### Screening films with (0001) faces for a given minimum direct gap

This section describes a search among 14 films with (0001) faces for a minimum direct gap of 5.527 eV, within a tolerance of 0.200 eV. Each candidate was calculated in turn with PBEsol as implemented in GPAW.

The following table lists the mean nearest-neighbour distance of each candidate, taken from earlier calculations.

```
candidate,crystal structure,film,mean nearest-neighbour distance (Å)
Te(0001),P3_221,11.9 Å,3.04
Si4Br(0001),–,"13 Å, H-capped, Br at the surface",2.30
YOF(0001),R-3m,6.3 Å,2.27
GaAs(0001),R-3m,6.7 Å,2.40
Sn3N4(0001),P6_3/m,6.9 Å,2.06
Lu2O3(0001),P-3m1,11.4 Å,2.22
RbMo3Te3(0001),P6_3/m,9.1 Å,2.79
Li3Bi(0001),P6_3/mmc,16.9 Å,2.73
Na3Bi(0001),P6_3/mmc,4.8 Å,3.10
CO2(0001),P3_121,7.7 Å,1.33
Se2C5O8(0001),–,"8 Å, Se at the surface",1.43
Si4Cl(0001),–,"13 Å, H-capped, Cl at the surface",2.24
SrCd2As2(0001),P-3m1,22.0 Å,2.77
ScInO3(0001),R-3,9.6 Å,2.06
```

Among films with (0001) faces, a larger mean nearest-neighbour distance mostly goes with a smaller minimum direct gap, according to earlier results. This guides which candidate to try next.

A first calculation for ScInO3(0001) gives 2.980 eV.

This is too low, so the next candidate should have a smaller mean nearest-neighbour distance. We chose CO2(0001), with a mean nearest-neighbour distance of 1.33 Å, which gives 5.583 eV.

This crystal satisfies the target of 5.527 eV, which ends the search.